## Locating a crystal with a set band gap among crystals of four elements

Which of 8 crystals of four elements has a band gap of 6.259 eV, within 0.200 eV? Candidates are run in turn with HSE06@PBE in GPAW 26.7.0. The geometries were taken from a previous relaxation with PBEsol.

The mean atomic mass is already known for all candidates and is listed as follows.

```
candidate         mean atomic mass (u)
Sr2TaAlS6 (C2/m)                  57.6
AlGaB2O6 (R32)                    21.4
CaZnC2O6 (R-3)                    22.5
BaHfAl2O6 (R32)                   46.6
Bi4TeSeO4 (Cmmm)                 110.6
Si2GeSnO8 (Cmmm)                  31.3
K3NaBr2O (I4mm)                   45.2
Pb4Te2SeS (C2/m)                 149.4
```

Earlier results for crystals of four elements show that those with a higher mean atomic mass mostly have a smaller band gap. This guides the choice of candidates. Starting with BaHfAl2O6, the calculated band gap is 5.037 eV. Too low. Moving to a lower mean atomic mass, CaZnC2O6 (22.5 u) is calculated and yields 6.213 eV. This is the crystal that was looked for, and the search ends.